A worked example: the in-plane stress of Cu (hcp) as a function of the biaxial strain in the (0001) plane

In this example, the question is at which biaxial strain in the (0001) plane the in-plane stress of Cu (hcp) reaches 2.3 GPa, within 0.6 GPa. To answer it, we run calculations with PBE in SIESTA 5.4.2. You cannot pick any value you like here. Runs are possible at -2, -1, +1 and +2 %, and at no other settings.

To begin, a run at +2 % yields 4.7 GPa. So far the value is too high. Since more stretching needs more tensile stress, the next setting should lie on the side this points to, so we try +1 %. It gives 2.5 GPa. This result is close enough to the target of 2.3 GPa, and the search stops here after two runs.